### Finding the pressure that gives Zn (hcp) a chosen density

At which pressure does the density of Zn (hcp) come to 7.4 g/cm³? The tolerance is 0.1 g/cm³. To answer this, I ran PBE calculations in GPAW. Runs are possible only at the following settings: 0, 4, 8 and 12 GPa.

The search begins at 0 GPa. Here the result is 7.1 g/cm³. So far the result is too low. Since pressure raises the density, the next setting should be 4 GPa. The run with 4 GPa gives 7.5 g/cm³. The result matches 7.4 g/cm³ within the tolerance. So the search stops after two runs. An interpolation between the runs gives about 3.00 GPa for exactly 7.4 g/cm³.